This part searches for a value of the biaxial strain in the (0001) plane that brings the density of AlGaO3 (R3c) to 5.18 g/cm³. Results within 0.01 g/cm³ count as a match. The method is PBE, and the program is VASP. Results can be computed for -1.6, -0.8, 0, +0.8 and +1.6 %, but not for any other setting.

The first calculation is at +1.6 %. The result is 5.01 g/cm³.

So far the result is too low. Since stretching a crystal usually lowers its density, the next setting should be 0 %. The run with 0 % gives 5.12 g/cm³.

I drew a straight line through the last two results. It meets the target at about −0.87 %. The nearest setting is −0.8 %, which gives 5.18 g/cm³.

This value is close enough to 5.18 g/cm³. No further runs are needed.

The following table gives each run in the order of calculation.

| strain (%) | density (g/cm³) |
|---|---|
| 1.6 | 5.01 |
| 0 | 5.12 |
| −0.8 | 5.18 |